### Search among films with (001) faces for a target electron affinity

Our aim was to identify, among 10 films with (001) faces, a crystal with an electron affinity of 0.67 eV to within 0.10 eV. Each candidate's electron affinity was calculated in turn with PBE0@PBE in GPAW 26.7.0. Before these calculations, the crystal structures had been relaxed with PBEsol. Previous calculations provide the band gap for all candidates, which are summarised in the table that follows.

| candidate | crystal structure | film | band gap (eV) |
|---|---|---|---|
| SrF2(001) | Pnma | 11.1 Å | 8.8 |
| KCl(001) | rock salt | 9.3 Å | 7.0 |
| Si2Ge(001) | C2/m | 10.0 Å, H-capped | 2.6 |
| Ba2HfO4(001) | I4/mmm | 13.3 Å | 4.8 |
| LiAlO2(001) | P4_12_12 | 11.0 Å | 6.3 |
| Mg2ZnO3(001) | I4/mmm | 12.7 Å | 4.8 |
| CsReN2F2(001) | C2/c | 12.2 Å | 3.2 |
| ZrHfO4(001) | P2_1 | 10.4 Å | 5.2 |
| NaPF6(001) | Fm-3m | 7.8 Å | 10.3 |
| ZnO(001) | rock salt | 8.5 Å | 3.3 |

For films with (001) faces, previous results indicate that the electron affinity tends to be smaller where the band gap is larger, and the choice of the next candidate followed this trend. For CsReN2F2(001), the first candidate, the electron affinity turned out to be 2.89 eV. That was higher than wanted, so the search continued with KCl(001), which has a larger band gap at 7.0 eV. Its result was 0.66 eV. The search therefore stopped with this crystal as the one being looked for.